Screening crystals of two elements by minimum direct gap

Our target is a minimum direct gap of 2.0 eV, within 0.1 eV, among 12 crystals of two elements. The minimum direct gap is calculated one crystal at a time with rSCAN in GPAW. The crystal structures had been relaxed beforehand, using PBE+D3(BJ). Here are the candidates with their known mean atomic mass:

```
candidate,mean atomic mass (u)
InS (P-6m2),73
MgI2 (CdI2 type),93
WS2 (R3m),83
WS2 (P6_3/mmc),83
MoSe2 (P6_3/mmc),85
InTe (R3m),121
InSe (P-6m2),97
MoS2 (R3m),53
MoS2 (P6_3/mmc),53
Bi2Se3 (R-3m),131
SnSe2 (CdI2 type),92
CdCl2 (R-3m),61
```

The choice is guided by earlier results for crystals of two elements, in which those with a higher mean atomic mass mostly have a smaller minimum direct gap.

The first candidate, MoSe2, comes out at 1.5 eV. Since the result is below the target, we pick WS2 (R3m), with a lower mean atomic mass of 83 u. Result: 2.0 eV. This is the crystal we were looking for, found after two runs.